### Which of the crystals of four elements has the wanted volume per atom

We have 10 crystals of four elements. We want one whose volume per atom is 13.56 Å³, give or take 0.50 Å³. Candidates are calculated one by one with SevenNet-l3i5 in SevenNet. The mean atomic mass is already known for every candidate. It is listed below.

| candidate | mean atomic mass (u) |
|---|---|
| Ga2InBiO6 (P-3m1) | 55.9 |
| Si6GeSnO16 (C2/m) | 25.7 |
| ZrTiMn2O6 (R3) | 34.5 |
| MgZn2CdO4 (Pm) | 41.4 |
| TiSnPb2O6 (R3m) | 67.7 |
| ZnAl2Ga2Pt (R3m) | 75.6 |
| AlIn5As4N2 (Pmm2) | 77.4 |
| EuPd2AsP (P4mm) | 94.1 |
| Zn2Fe3Co3C2 (P4mm) | 49.9 |
| Ag2Sb2TeSe3 (I4/mmm) | 103.0 |

Earlier work on crystals of four elements helps here. In those crystals, the volume per atom mostly rises as the mean atomic mass rises. So we pick candidates accordingly.

Start with Ga2InBiO6. The calculated volume per atom is 12.90 Å³. This is below the target. Next comes TiSnPb2O6, whose mean atomic mass is higher: 67.7 u. It gives 13.53 Å³. That matches 13.56 Å³. The search ends after two runs.